# Exercise: matching a minimum direct gap within a set of crystals of space group R3m

We are given 13 crystals of space group R3m and need one with a minimum direct gap of 0.4 eV, to within 0.1 eV. Candidates are calculated one by one using PBE+D3(BJ) in VASP. From earlier calculations we already have the mean nearest-neighbour distance for every candidate:

```
candidate   mean nearest-neighbour distance (Å)
YAlO3                                     2.066
LaAlO3                                    2.097
ZnSnTeSe                                  2.651
ScBi2SbSe6                                2.808
ScAlO3                                    1.977
NaYI2F2                                   2.566
AlBP2                                     2.071
YAgI2F2                                   2.505
LiLaH2F2                                  2.057
Mg2PI                                     2.534
YSb3Te6                                   3.018
YAgTeSe                                   2.892
CaMg2HgO4                                 2.229
```

Since earlier results for crystals of space group R3m show that a larger mean nearest-neighbour distance mostly comes with a smaller minimum direct gap, the mean nearest-neighbour distance serves as a guide. For NaYI2F2, the first candidate, the result is 0.7 eV. Too high, then. Next is ZnSnTeSe, whose mean nearest-neighbour distance of 2.651 Å is larger, and it yields 0.7 eV. To bring the value down, ScBi2SbSe6 is calculated (mean nearest-neighbour distance 2.808 Å, larger): 0.4 eV. That result matches the target of 0.4 eV, and the search stops after three runs.